What biaxial strain in the (10-10) plane gives LuOs3B2 (P6/mmm) an in-plane stress of 6.718 GPa, within 0.700 GPa? r2SCAN calculations in the unnamed code provide the answer. The choice is limited to -1.6, -0.8, +0.8 and +1.6 %, since runs are possible only there.

The first result, at +0.8 %, is 3.442 GPa. The value so far is too low. Since more stretching needs more tensile stress, the next setting is +1.6 %, which gives 6.693 GPa. That lies close enough to the target of 6.718 GPa, and the search stops here.